# Biaxial strain in the (0001) plane as a means to set the density of CdCN2 (R-3m)

Using CP2K with rev-vdW-DF2, we search for the biaxial strain in the (0001) plane that brings the density of CdCN2 (R-3m) to 4.652 g/cm³ within 0.007 g/cm³. The accessible settings are restricted to -1, -0.5, 0, +0.5 and +1 %.

Starting at 0 % gives 4.686 g/cm³. With the value too high, the next step follows from physics: stretching a crystal usually lowers its density. Hence +1 %, giving 4.621 g/cm³. A straight line through the last two runs reaches the target at about +0.52 %. The nearest available setting, +0.5 %, gives 4.653 g/cm³. This is within tolerance of the target, and no further runs are needed.